At which pressure does the change in volume per atom of LaLuAl2O6 (P4/mmm) come to −1.22 %, within 0.20 %? Runs with PET-OMAD-S in UPET were made to find out. Only the settings 2.5, 5, 7.5 and 10 GPa were available for the runs.

The search began at 5 GPa, which gave −2.54 %. The value was too low. With only one run, the direction was unknown, so a second run followed at 7.5 GPa, giving −3.60 %. A straight line through the last two runs reached the target at about 1.9 GPa. The nearest setting available, 2.5 GPa, gave −1.34 %. The result fell within the tolerance, and no further runs were needed.